**Control of Fermi velocity in AlRu (CsCl type) by strain along [001] under uniaxial stress**

For AlRu (CsCl type), we seek the strain along [001] under uniaxial stress that yields a Fermi velocity of 5.891 ×10⁵ m/s to within 0.009 ×10⁵ m/s, by means of r2SCAN calculations in the unnamed code. The settings considered here are limited to -3.6, -2.4, -1.2 and 0 %.

A first run is performed at 0 % and gives 5.813 ×10⁵ m/s.

Because the first run, performed at the limiting setting, fell short of the target, the search is confined to one side, and -2.4 % is evaluated next, yielding 5.894 ×10⁵ m/s.

As this matches 5.891 ×10⁵ m/s within the tolerance, the procedure is complete after two runs.

Interpolation indicates that exactly 5.891 ×10⁵ m/s corresponds to roughly -2.31 %.